We look for the pressure that brings the mean nearest-neighbour distance of PdPtTe2 (P-3m1) to 2.7725 Å (tolerance 0.0010 Å), calculating with PBEsol in VASP 6.6.1. Only the settings 0, 1, 2, 3 and 4 GPa are available for runs.

Starting at 0 GPa, the result is 2.7789 Å.

The current result is too high, and pressure usually brings the atoms closer together. The search therefore moves to 1 GPa and obtains 2.7725 Å.

This meets the target of 2.7725 Å within tolerance, and the search ends after two runs in total.